The target here is a volume per atom of 17.21 Å³ for ZnBeS2 (P3m1), accepted within 0.02 Å³. Runs at different values of the strain along [0001] under uniaxial stress are calculated with SevenNet-0 in SevenNet 0.13.0 until one meets it. Only the settings -2, -1, 0, +1 and +2 % can be computed.

The search starts at -1 %, where the result is 17.29 Å³.

The current result is too high. Since stretching a crystal usually gives it more volume, the next setting is chosen on the side that corrects this, which is -2 %. It gives 17.20 Å³. This value matches 17.21 Å³ within the tolerance, which ends the search.